**Matching a target mean nearest-neighbour distance within a set of crystals that contain oxygen**

We search 11 crystals that contain oxygen for one with a mean nearest-neighbour distance of 2.13 Å to within 0.01 Å, running PBE+D3(BJ) calculations in the unnamed plane-wave code one candidate at a time. The table below gives the known mean atomic mass of each candidate.

```
candidate      structure  mean atomic mass (u)
NbO2           CdI2 type                  41.6
Si3GeO8             C2/m                  23.7
P4S3O3                C2                  26.8
Sr2MgFe2Sb2O8     I4/mmm                  45.5
Bi2SeO5             Aem2                  72.1
LiH3CO3           Pna2_1                   8.7
ZnSnO2            P4/nmm                  54.0
SiPbO3              Cmcm                  56.7
LaYI2O2             Imma                  85.6
Mg3Sn5O8            P4mm                  49.7
In2O3               Fdd2                  55.5
```

We let earlier results for crystals that contain oxygen guide the choice. In those, the ones with a higher mean atomic mass mostly have a larger mean nearest-neighbour distance.

Our first calculation is for Sr2MgFe2Sb2O8, and it gives a mean nearest-neighbour distance of 2.09 Å.

Since the result is below the target, we pick a crystal with a higher mean atomic mass, namely Mg3Sn5O8 (49.7 u). It gives 2.14 Å.

That lies close enough to 2.13 Å, so this is the crystal the search was meant to find.